Question: at what pressure does the mean nearest-neighbour distance of Rb2S (antifluorite) reach 3.2562 Å, within 0.0090 Å? I answered this with CHGNet 0.3.0 calculations in the chgnet package. The setting can only take the values 0, 1, 2 and 3 GPa.

I began at 2 GPa and got 3.2787 Å.

The last value is too high, and pressure usually brings the atoms closer together. The next setting is therefore 3 GPa, with a result of 3.2350 Å. No setting hits the target. 2 GPa and 3 GPa are neighbours and bracket 3.2562 Å, but neither result is within the tolerance. The closest is 3 GPa, at 3.2350 Å. Linear interpolation between the two puts the target at about 2.5 GPa.